**Searching sheets that contain rhenium for a chosen density of states near the Fermi level**

Here we have 10 sheets that contain rhenium. We want one whose density of states near the Fermi level is 0.70 states/eV per atom, give or take 0.01 states/eV per atom. The runs use rev-vdW-DF2 in VASP, one candidate at a time. We already have the mean nearest-neighbour distance for all candidates from earlier calculations. They are listed below.

| candidate | form | mean nearest-neighbour distance (Å) |
|---|---|---|
| ReWMo2S8 | 2 layers | 2.4073 |
| ReMoSe4 | 2 layers | 2.5217 |
| ReWMoS6 | 2 layers | 2.3951 |
| ReSnS4 | 2 layers | 2.3194 |
| ReW2S6 | single layer | 2.4116 |
| ReMoS4 | single layer | 2.3876 |
| ReWS4 | single layer | 2.3996 |
| ReMo2Se3S3 | 2 layers | 2.4426 |
| ReTeSe | single layer | 2.6036 |
| ReWO6 | single layer | 1.8172 |

For sheets that contain rhenium, earlier results link mean nearest-neighbour distance and density of states near the Fermi level. Where the mean nearest-neighbour distance is larger, the density of states near the Fermi level is mostly higher too. This helps us pick candidates. The first candidate is ReW2S6. Its density of states near the Fermi level comes out as 0.52 states/eV per atom. The result is too low. A crystal with a larger mean nearest-neighbour distance should help. We choose ReTeSe, at 2.6036 Å, and get 0.70 states/eV per atom. ReTeSe meets the target with 0.70 states/eV per atom. The search took two runs.